### Looking through crystals that contain barium for a given volume per atom

Let's find which of 11 crystals that contain barium reaches a volume per atom of 14.01 Å³, within 2.00 Å³. The volume per atom of each candidate comes from PBEsol in VASP, one at a time.

Here's the mean atomic mass of each candidate, known before we start.

```
candidate  structure  mean atomic mass (u)
BaS           P4/nmm                    85
BaZrO3        I4/mcm                    55
BaTeH6           P-1                    34
Ba2N            R-3m                    96
BaTiO3        P4/mmm                    47
BaNi2P2       I4/mmm                    63
RbBa3          Fm-3m                   124
BaSr            Cmmm                   112
BaSrO2          R-3m                    64
BaC2            C2/c                    54
BaC2          I4/mmm                    54
```

So for crystals that contain barium, the earlier results suggest a rule: when the mean atomic mass is higher, the volume per atom is mostly larger too. We use that to pick candidates.

Let's begin with BaNi2P2. Its volume per atom is 17.84 Å³. The value is above the target, so we move to BaZrO3, with its lower mean atomic mass of 55 u. It gives 14.69 Å³. That is within the tolerance, so this crystal is the one we were looking for, found after two runs.